BN (zinc blende): minimum optical phonon frequency controlled by biaxial strain in the (001) plane

The minimum optical phonon frequency of BN (zinc blende) is to be brought to 1011.9 cm⁻¹, within 4.0 cm⁻¹, by varying the biaxial strain in the (001) plane. Each run is a PBE calculation in CP2K. The accessible settings are limited to -2, -1, +1 and +2 %.

At -2 % the first run gives 1063.5 cm⁻¹.

Since the first run sat at one end of the range and came out too high, only the settings on the opposite side are left. +1 % is next and gives 1011.7 cm⁻¹.

This lies within the tolerance of the target, so no further run is needed. Total: two runs.